Finding the biaxial strain in the (001) plane at which GaInSbAs (Pmm2) has a desired minimum optical phonon frequency

Using VASP with PBEsol, we searched for the biaxial strain in the (001) plane that brought the minimum optical phonon frequency of GaInSbAs (Pmm2) to 42.46 cm⁻¹, within a tolerance of 0.50 cm⁻¹. Only the settings -3, -1.5, 0, +1.5 and +3 % were available for the calculations.

The search began at 0 %, which gave 45.64 cm⁻¹.

With the value above the target and only one run available, the direction was unknown. A second run at -1.5 % gave 42.39 cm⁻¹.

This met the target of 42.46 cm⁻¹ within the tolerance, completing the search after two runs.

Interpolating between the runs gave about -1.47 % as the setting for exactly 42.46 cm⁻¹.